For RhRu (C2), the pressure is sought at which the lattice parameter b equals 4.6098 Å within 0.0040 Å. All runs use PBEsol in GPAW 26.7.0. Calculations are available only at the following settings: 0, 4, 8, 12 and 16 GPa.

At 8 GPa, the starting point, the result is 4.6286 Å. So far the result is too high, and pressure usually shortens the lattice parameters. The search therefore moves to 16 GPa, which gives 4.5949 Å. The last two runs, joined by a straight line, point to roughly 12.5 GPa. 12 GPa is the closest setting available and yields 4.6113 Å. Here the result is close enough to 4.6098 Å to fall within the tolerance, which ends the search.